Find one of 11 crystals of space group I4/mmm whose elastic constant C12 is 100.2 GPa, within 8.0 GPa. You compute the candidates one after another using PBEsol in the unnamed plane-wave code. The table below lists the volume per atom of each candidate, taken from earlier calculations.

```
candidate  volume per atom (Å³)
TaGa3                    15.388
ScPd7As2                 15.936
Ta8W                     17.416
Ba3Lu2O6                 17.563
V7Ir                     12.939
NbPt8                    15.160
NbAl5Pt2                 15.188
Ta2CuIr                  15.072
CaCu2S2                  16.128
Ba8Bi4H2O                33.925
Ti2MoN3                   9.482
```

Among crystals of space group I4/mmm, those with a larger volume per atom mostly have a lower elastic constant C12 in earlier results, and this guides our choice. The first candidate is Ta2CuIr, and its elastic constant C12 comes out as 237.9 GPa. The value is too high. Next is Ba3Lu2O6, whose volume per atom of 17.563 Å³ is larger, and the result is 96.4 GPa. The value is close enough to 100.2 GPa, so this crystal is the answer.